Screening crystals that contain lanthanum by volume per atom

Which of 14 crystals that contain lanthanum has a volume per atom of 19.726 Å³, within 0.400 Å³? We calculate the volume per atom one candidate at a time with SevenNet-l3i5+D3(BJ) in SevenNet.

Below, we list the mean atomic mass of each candidate, available before the search.

```
candidate	mean atomic mass (u)
LaScAl2O6 (I-42m)	33.4
SrLa2SnO6 (R32)	58.0
LaScO3 (P3m1)	46.4
LaLuNb2O8 (I-4)	52.3
KLaSn2O6 (P4/mmm)	51.1
La2TeO2 (I4/mmm)	87.5
La2Y2N3F3 (Pm)	55.5
La2O3 (Ia-3)	65.2
La5ScO9 (R3)	58.9
La2SO2 (P-3m1)	68.4
LaYAl2O6 (R32)	37.8
Na2La2Zr3O10 (I4/mmm)	44.6
LaScAl2O6 (R32)	33.4
LaScTa2O8 (I-4)	56.1
```

The search relies on earlier results for crystals that contain lanthanum, in which a higher mean atomic mass mostly comes with a larger volume per atom. The first candidate is Na2La2Zr3O10, and its volume per atom comes out at 14.803 Å³. The last value lies below the target, so the next candidate needs a higher mean atomic mass. We choose La2O3 (65.2 u), which gives 18.198 Å³. By linear estimate from the last two results, the target lies near a mean atomic mass of 74.5 u. The closest remaining candidate, La2SO2 at 68.4 u, gives 19.467 Å³. The result identifies this crystal as the one sought, which completes the search.